The goal is a formation energy of -0.36 eV/atom, within 0.06 eV/atom. The candidates are 11 crystals of three elements. We compute them one by one using r2SCAN in GPAW.

Earlier calculations already give the mean nearest-neighbour distance for each candidate. The table shows them.

```
candidate,mean nearest-neighbour distance (Å)
Ag2SnBr6 (Fm-3m),2.82
MoAsP (Cm),2.46
TiNb5N6 (R32),2.19
Rb2PtSi2 (P-3m1),2.71
Ni2CuSi (Heusler),2.41
TiAlPt (P6_3/mmc),2.61
V2WN3 (P-62c),2.10
YTaN2 (P6_3/mmc),2.27
Hf4TiC5 (Immm),2.28
CaCrO2 (P4/mmm),2.10
WSiGe (C2/m),2.61
```

Among crystals of three elements, earlier results link the two properties. A larger mean nearest-neighbour distance mostly comes with a higher formation energy. That guides the next choice.

1. Take Hf4TiC5 first. It gives -1.08 eV/atom.
2. The result is too low, so the next mean nearest-neighbour distance should be larger. MoAsP has 2.46 Å. It gives -0.38 eV/atom.

This is close enough to -0.36 eV/atom. So this crystal is the one we wanted.